I searched 13 crystals that contain aluminium for a formation energy of -3.1825 eV/atom, allowing 0.1000 eV/atom. The calculations were made with PBEsol in GPAW 26.7.0, one candidate after another. Earlier calculations provide the mean nearest-neighbour distance for all of the candidates, which I list here.

| candidate | mean nearest-neighbour distance (Å) |
|---|---|
| AlGa2InO6 (R3) | 1.95 |
| CsKAl2F8 (P-4m2) | 1.90 |
| YAlO3 (Pnma) | 1.97 |
| CaAl2S4 (spinel) | 2.48 |
| Al2In (I4/mmm) | 2.89 |
| Zn3Al3Sb2AsSe3 (Cm) | 2.47 |
| TiAlBi2O6 (C2/m) | 2.00 |
| Ba4Y2ScAlSe10 (Cm) | 2.76 |
| Al3NiCu2 (P4/mmm) | 2.52 |
| CaZrAl2O6 (P4/mmm) | 1.97 |
| AlCd (R-3m) | 2.96 |
| AlIn3Bi4 (P3m1) | 2.85 |
| AlSbAsP (Pmn2_1) | 2.48 |

The search was guided by a trend seen in earlier results for crystals that contain aluminium, namely that a larger mean nearest-neighbour distance mostly comes with a higher formation energy.

For TiAlBi2O6, the first candidate, the result was -2.0670 eV/atom. That is too high, so I took a crystal with a smaller mean nearest-neighbour distance next: CsKAl2F8, with a mean nearest-neighbour distance of 1.90 Å. It gave -3.2122 eV/atom. This is the crystal sought. The search took two runs in total.